## Screening crystals that contain potassium for a given density

Aim: among 13 crystals that contain potassium, find one with a density of 2.7 g/cm³ (tolerance 0.2 g/cm³). Each candidate is calculated in turn with r2SCAN, using VASP.

The mean atomic mass of each candidate is already known:

| candidate | structure | mean atomic mass (u) |
|---|---|---|
| KAu3S2 | C2/m | 115.69 |
| K2CuSbCl6 | Fm-3m | 47.62 |
| KLiSn4Br10 | I422 | 82.49 |
| Cs2K3LiTeO2 | P-4m2 | 61.07 |
| KSnBi | P6_3mc | 122.26 |
| KNaTaNbO6 | Pmmm | 43.19 |
| KMnH3 | cubic perovskite | 19.41 |
| KLiF2 | P4/mmm | 21.01 |
| KMnCO3F | P-6m2 | 24.72 |
| KLiTa2O6 | Cmmm | 50.39 |
| K2P4S7 | C2/c | 32.81 |
| K4CdP2 | R-3m | 47.25 |
| K2BaMgP2O8 | P-3m1 | 30.70 |

Earlier results for crystals that contain potassium show that those with a higher mean atomic mass mostly have a higher density. Used this to choose the next candidate.

Started with KLiTa2O6. Its density comes out at 6.7 g/cm³. That is above the target. Moved to a lower mean atomic mass with KMnH3, at 19.41 u. Result: 2.6 g/cm³. Target reached: KMnH3 gives 2.6 g/cm³. Done in two runs.